Goal for CoNiPt2Si4 (Pm): find the pressure that gives a mean nearest-neighbour distance of 2.3228 Å, to within 0.0010 Å. Runs are done in CP2K 2026.2 at the rev-vdW-DF2 level. Calculations are limited to 0, 1.5, 3 and 6 GPa.

At 0 GPa the result is 2.3283 Å. Current value too high. As pressure usually brings the atoms closer together, 3 GPa is the setting to try now. It gives 2.3182 Å. On a linear estimate the target lies at about 1.6 GPa. The closest setting that can be run is 1.5 GPa: 2.3232 Å. This meets the target of 2.3228 Å. Search ends.